At which pressure does the band gap of Mg3Zn2O5 (R-3m) come to 2.46 eV, within 0.02 eV? This is answered with PBE in Quantum ESPRESSO 7.5. The available runs are limited to 0, 2, 4 and 8 GPa.

The search starts at 0 GPa. This gives 2.28 eV.
Too low a result at the end of the range leaves only one direction open. The first run gave such a result. The next run therefore uses 4 GPa. It yields 2.41 eV.
The direction was right, but the step was too small. A run further on, at 8 GPa, gives 2.53 eV.
The search ends without a match. 4 GPa and 8 GPa are adjacent settings, and their results bracket 2.46 eV. Neither is close enough. 4 GPa comes closest, at 2.41 eV. Between the two, a straight line crosses 2.46 eV at about 5.7 GPa.